This workflow searches 9 crystals that contain sulfur for a density of 4.63 g/cm³, accepting results within 0.07 g/cm³. Each candidate is calculated in turn with PET-MAD-S 1.6 in UPET. The table below gives the known mean atomic mass of every candidate.

| candidate | mean atomic mass (u) |
|---|---|
| Zn4SeS3 (R3m) | 54.6 |
| BeCd3SeS3 (P3m1) | 65.2 |
| Pb5SeS4 (C2/m) | 124.3 |
| KTa2AgS6 (Cmmm) | 70.1 |
| GeSeS (Cc) | 61.2 |
| ZnHgS2 (Pmn2_1) | 82.5 |
| Ga2TeS2 (I4/mmm) | 66.2 |
| WS3 (P6/mmm) | 70.0 |
| Zn3Cd2SeS4 (Cm) | 62.8 |

Earlier results for crystals that contain sulfur show that those with a higher mean atomic mass mostly have a higher density, and this guides the choice of the next candidate.

We begin with Zn4SeS3, which gives 4.46 g/cm³. The last result is short of the target, so the search moves to GeSeS, which has a higher mean atomic mass (61.2 u). It returns 3.88 g/cm³. The result for GeSeS moved away from the target, contrary to the rule of thumb, so the mean atomic mass does not determine the outcome on its own. The search continues. Since the value is too low, KTa2AgS6 is tried next because of its higher mean atomic mass of 70.1 u. Its result is 5.49 g/cm³. From the last two results, a linear estimate places the target at about 65.3 u in mean atomic mass. Among those left, BeCd3SeS3 is nearest, with 65.2 u, and returns 4.64 g/cm³. That matches the target within the tolerance, and the search stops.